Crystals of two elements: selecting by Young's modulus

Question: which of 13 crystals of two elements has a Young's modulus of 240.6 GPa, within 10.0 GPa? The Young's modulus is calculated with PET-OMat-S in UPET, one candidate at a time.

Earlier calculations give the mean nearest-neighbour distance of each candidate:

| candidate | structure | mean nearest-neighbour distance (Å) |
|---|---|---|
| Si3Ge | P-4m2 | 2.385 |
| TiO | Pm-3m | 2.036 |
| AgMo3 | Pm-3n | 2.596 |
| Co2Ni | Cm | 2.465 |
| Ca2Ge | antifluorite | 3.122 |
| TiAl2 | fluorite | 2.687 |
| LaAg2 | P6/mmm | 2.988 |
| Li3P | P6_3/mmc | 2.476 |
| MnCo | CsCl type | 2.469 |
| Cr3Sn | P6_3/mmc | 2.465 |
| TaC | rock salt | 2.239 |
| LaY2 | P-6m2 | 3.595 |
| TbO | rock salt | 2.424 |

For crystals of two elements, a larger mean nearest-neighbour distance mostly goes with a lower Young's modulus. We use this to pick the next candidate.

1. The first candidate is Li3P. Its Young's modulus comes out at 81.3 GPa.
2. The last result is too low. So a crystal with a smaller mean nearest-neighbour distance is next: TiO, with 2.036 Å. It gives 313.1 GPa.
3. Linear estimate from the last two results: a mean nearest-neighbour distance of about 2.174 Å. The nearest remaining candidate is TaC (2.239 Å). Result: 452.4 GPa.
4. With TaC the result got worse, not better. So the mean nearest-neighbour distance is not the whole story. The search continues. Since the result is too high, the next candidate has a larger mean nearest-neighbour distance. This is MnCo, with 2.469 Å. Its result: 242.2 GPa.

The result is within the tolerance. The search ends with this crystal.